# Screening of crystals with the antifluorite structure by maximum zone-centre phonon frequency without LO shift

A search was made among 8 crystals with the antifluorite structure for a maximum zone-centre phonon frequency without LO shift of 295 cm⁻¹, within 4 cm⁻¹, with each candidate calculated in turn using PBE in the unnamed code.

The candidates are listed below together with their mean atomic mass, which was known in advance.

| candidate | mean atomic mass (u) |
|---|---|
| Li2S | 15.3 |
| Li2Se | 31.0 |
| Li2O | 10.0 |
| Pt2Si | 139.4 |
| Mg2Pd | 51.7 |
| Na2O | 20.7 |
| Pd2Si | 80.3 |
| Li2Te | 47.2 |

For crystals with the antifluorite structure, previous results indicated that the mean atomic mass and the maximum zone-centre phonon frequency without LO shift mostly moved in opposite directions, those with a higher mean atomic mass having a lower maximum zone-centre phonon frequency without LO shift. This informed the selection.

The first calculation, for Li2S, yielded 372 cm⁻¹. As the value exceeded the target, the next candidate was Mg2Pd, whose mean atomic mass was higher at 51.7 u. The result was 249 cm⁻¹. By a linear estimate from the two latest results, the target corresponds to a mean atomic mass of about 38.1 u. The closest remaining candidate, Li2Se at 31.0 u, yielded 338 cm⁻¹. A straight line through the last two results put the target at a mean atomic mass of about 41.0 u. Of the candidates left, Li2Te came nearest, at 47.2 u, and it gave 293 cm⁻¹. With this result the search was complete, as the crystal met the target.